For InSe (single layer), the biaxial strain in its plane is sought at which the effective hole mass equals 4.3 mₑ to within 0.1 mₑ. Each run uses PBE+D3(BJ)+SOC in VASP 6.6.1. The structures used here had been relaxed with PBE in a previous step. Calculations are available only at -1.5, -0.75, 0, +0.75 and +1.5 %.

We start at 0 %, which gives 4.1 mₑ. This falls short of the target. A second run at -1.5 % is needed to find the direction, and it gives 5.8 mₑ. The runs at -1.5 % and 0 % lie on either side of the target. At -0.75 %, between them, the value is 4.4 mₑ. This run is within the tolerance, and the search concludes after three runs.